A search was made for the strain along [100] under uniaxial stress at which the transverse strain of SnF2 (P4_12_12) equals 0.56 % to within 0.06 %, using PBE as implemented in the unnamed plane-wave code. Only the settings -1.6, -0.8, +0.8 and +1.6 % can be examined, as the runs are restricted to these values.

Starting at +1.6 %, the calculation gives −0.53 %. It is known that a crystal that is stretched in one direction usually shrinks across it. As the result so far was too low, the search continued with +0.8 %, yielding −0.27 %.

According to a linear estimate from the last two runs, the target lies near −1.75 %. At −1.6 %, the nearest setting available, the calculation yields 0.60 %. This is close enough to the target of 0.56 %, and the search ended after three runs.